**Finding the pressure that gives AlB2N3 (Cm) a chosen minimum direct gap**

Runs with PBE+D2 in ABINIT are used to find the pressure that brings the minimum direct gap of AlB2N3 (Cm) to 3.480 eV, within 0.010 eV. These calculations use structures previously relaxed with rev-vdW-DF2. The choice is limited to 0, 3, 6 and 12 GPa, since runs are possible only there.

Starting at 0 GPa, the value is 3.521 eV.
At the first setting, which lies at one end of those available, the value is too high. It follows that the next candidate is 3 GPa. This run gives 3.479 eV.
This is within the tolerance, so the search ends after two runs.